Among 9 crystals of four elements, the question is which has a formation energy of −0.195 eV/atom, within 0.020 eV/atom. To answer it, candidates are calculated in turn with MACE-MPA-0 in MACE.

Values of the mean nearest-neighbour distance for all candidates, known from earlier calculations, are given here.

| candidate | structure | mean nearest-neighbour distance (Å) |
|---|---|---|
| Ti2NiIrSi2 | P2_1/m | 2.4265 |
| CoPt5Si2Ge | Pm | 2.4000 |
| ZrTaNbRu3 | P4mm | 2.7355 |
| Ta2W2Si7Ge | Pm | 2.6141 |
| AlGaIn2P4 | Pmm2 | 2.4498 |
| CaLa2ZrO6 | P2_1/c | 2.1944 |
| AlIn4Sb2As3 | R3m | 2.6859 |
| TaW4Si9Ge | I4mm | 2.6208 |
| Mg4ZnCdAs4 | Pm | 2.6510 |

For crystals of four elements, previous results suggest a simple guide: where the mean nearest-neighbour distance is larger, the formation energy is mostly higher as well. The candidates are picked with this in mind. The first candidate is AlGaIn2P4, with a formation energy of −0.365 eV/atom. That is too low, so the next candidate has a larger mean nearest-neighbour distance: Ta2W2Si7Ge, with 2.6141 Å. It gives −0.334 eV/atom. Because this is too low, we try Mg4ZnCdAs4, which has a larger mean nearest-neighbour distance (2.6510 Å), and obtain −0.444 eV/atom. Contrary to the rule of thumb, Mg4ZnCdAs4 takes the value further from the target. Clearly the mean nearest-neighbour distance is not the only factor, and we go on. Since the result lies below the target, we turn to a crystal with a larger mean nearest-neighbour distance. This is AlIn4Sb2As3, at 2.6859 Å, and it gives −0.192 eV/atom. That is within the tolerance of the target, and this crystal is the one we wanted.